**Finding the strain along [100] under uniaxial stress that gives TaCo2Ru (P4/mmm) a set density**

The density of TaCo2Ru (P4/mmm) depends on the strain along [100] under uniaxial stress. We look for the setting that gives 13.02 g/cm³, within 0.01 g/cm³. Each run uses r2SCAN in VASP 6.6.1. We restrict the search to the settings we can compute, which are -1.2, 0, +1.2 and +2.4 %.

The search starts at -1.2 %, with a result of 13.10 g/cm³. Here stretching a crystal usually lowers its density. Our result is too high, so +1.2 % is the sensible next step. It yields 13.02 g/cm³. This is close enough. We end the search here.